Searching crystals that contain tantalum for a wanted mean nearest-neighbour distance

Among 11 crystals that contain tantalum, we looked for one with a mean nearest-neighbour distance of 2.866 Å, within 0.030 Å. The mean nearest-neighbour distance was calculated with r2SCAN in VASP, candidate by candidate.

For each candidate, the mean atomic mass was known in advance. The table gives it.

| candidate | mean atomic mass (u) |
|---|---|
| ZrTaMoSi6 (P2) | 60 |
| LuScTaNbO8 (P2) | 52 |
| Ba2TaSbO6 (P4/mmm) | 67 |
| Ti3TaAl2C2 (P3m1) | 50 |
| TaMoN (I-4m2) | 97 |
| Ti2TaSiC4 (P3m1) | 44 |
| ZrTaSi (Ima2) | 100 |
| Ta4V6GaSi (P-3m1) | 94 |
| Ta2PtW (Ama2) | 185 |
| TaNb2VC2 (Cm) | 74 |
| MgTa (CsCl type) | 103 |

We relied on a trend seen in crystals that contain tantalum. Where the mean atomic mass was higher, the mean nearest-neighbour distance was mostly larger too. The next candidate was picked on that basis.

The first candidate was ZrTaSi. Its mean nearest-neighbour distance came out as 2.670 Å. The value fell short, so we moved to a higher mean atomic mass. MgTa, at 103 u, gave 2.877 Å. This crystal met the target of 2.866 Å. The search ended.